At which biaxial strain in the (110) plane does LuNi2B2C (I4/mmm) reach a density of 8.35 g/cm³, within 0.02 g/cm³? This is answered with optB88-vdW calculations in SIESTA. Only the settings 0, +1.2, +2.4 and +3.6 % are available for calculation.

The search starts at +3.6 %, which gives 8.06 g/cm³.

The search has so far given a value that is too low. We used the fact that stretching a crystal usually lowers its density to choose the next setting. That setting is +1.2 %. The result is 8.36 g/cm³. This is within the tolerance. The search is complete.